Among 10 crystals that contain gallium, which one has a formation energy of -0.2497 eV/atom (within 0.0300 eV/atom)? We compute candidates singly with PBEsol in the unnamed plane-wave code. From earlier calculations we already know the volume per atom of every candidate. The table collects these values.

```
candidate     structure  volume per atom (Å³)
GaCuTe2          P4/mmm                  21.9
Ga5SbAs3P           R3m                  23.3
LuGa4In3O12          R3                  11.6
Al2Ga3InAsN5         P3                  13.1
Ga4C3              R-3m                  12.3
AlGa2InSe6           R3                  22.0
Al2Ga3BN6          P3m1                  10.0
Al2Ga3P5            R3m                  20.3
Ga3AlN4              Cm                  11.1
TiGa2            P6/mmm                  15.3
```

We let earlier results guide the choice: for crystals that contain gallium, the formation energy is mostly higher where the volume per atom is larger. First we compute LuGa4In3O12 and find a formation energy of -1.9121 eV/atom. Too low, so we turn to a larger volume per atom and pick Ga5SbAs3P (23.3 Å³). The result is -0.2595 eV/atom. The result satisfies the target -0.2497 eV/atom, so the search ends here. It takes two runs.